Finding a target maximum zone-centre phonon frequency without LO shift within crystals that contain sulfur

Among 10 crystals that contain sulfur, I search for a maximum zone-centre phonon frequency without LO shift of 321.9 cm⁻¹ within 5.0 cm⁻¹, using PBE+D3(BJ) in the unnamed code for one candidate after another.

Earlier calculations provide the bulk modulus for each candidate, as follows.

| candidate | bulk modulus (GPa) |
|---|---|
| Ga2In2Se3S (P3m1) | 28.65 |
| Mo2Se3S (P-3m1) | 56.87 |
| Ga2SeS (P-3m1) | 32.57 |
| BiSbS2I2 (Pmn2_1) | 22.15 |
| SiPbS4 (P-4m2) | 30.37 |
| SnSeS (P3m1) | 34.70 |
| TiNbS4 (P-6m2) | 54.47 |
| Ge2SeS3 (P3m1) | 39.65 |
| GaInS2 (R3m) | 31.21 |
| Ti4Te3Se3S2 (P3m1) | 37.81 |

For crystals that contain sulfur, a higher bulk modulus has mostly gone with a higher maximum zone-centre phonon frequency without LO shift in earlier results, and this guided my choice.

For Ga2In2Se3S, the first candidate, I get 290.6 cm⁻¹. Since the value is below the target, I choose Ga2SeS, whose bulk modulus is higher at 32.57 GPa. Its result is 334.5 cm⁻¹. A straight line through the last two results puts the target at a bulk modulus of about 31.44 GPa. Of the remaining candidates, GaInS2 comes nearest (31.21 GPa), and it gives 321.9 cm⁻¹. This crystal meets the target of 321.9 cm⁻¹, which ends the search.